A search over crystals that contain hafnium for a target transverse speed of sound

The goal is a transverse speed of sound of 3.59 km/s, within 0.07 km/s. The candidates are 13 crystals that contain hafnium. We compute them one by one using SevenNet-0 in SevenNet 0.13.0.

From earlier calculations, we already know the volume per atom of each candidate. Here they are.

| candidate | structure | volume per atom (Å³) |
|---|---|---|
| Ba4Zr2Hf2S11O | I4/mmm | 24.953 |
| BaHf2SnO6 | P4/mmm | 14.543 |
| NaLaHf2O6 | P4/mmm | 13.859 |
| BaSrHfSnO6 | P2/m | 14.383 |
| ZrHf2NbN4 | P4/mmm | 11.746 |
| Lu2Hf2O7 | Fd-3m | 12.741 |
| Hf2Sn2SeS7 | Cm | 24.150 |
| HfSiGeSnO8 | P2 | 10.492 |
| HfNbRu2Mo4 | P4/mmm | 16.244 |
| Ba2SrHf3O9 | P4/mmm | 14.618 |
| Hf2Nb2SiN5 | Immm | 10.655 |
| Ca4HfO6 | R-3c | 14.013 |
| Zr2HfSi3O12 | P2 | 16.468 |

Among crystals that contain hafnium, earlier results link the two properties. A larger volume per atom mostly comes with a lower transverse speed of sound. That guides the next choice. The search begins with Ba2SrHf3O9. Its transverse speed of sound is 3.50 km/s. The result is too low, so the next volume per atom should be smaller. Ca4HfO6 has 14.013 Å³. It gives 2.83 km/s. The result for Ca4HfO6 moved away from the target. That goes against the rule of thumb. So the volume per atom is not all that matters. We fell short. So we pick HfSiGeSnO8, which has a smaller volume per atom of 10.492 Å³. The result is 3.62 km/s. That result falls inside the tolerance. The search ends here with this crystal, after three runs.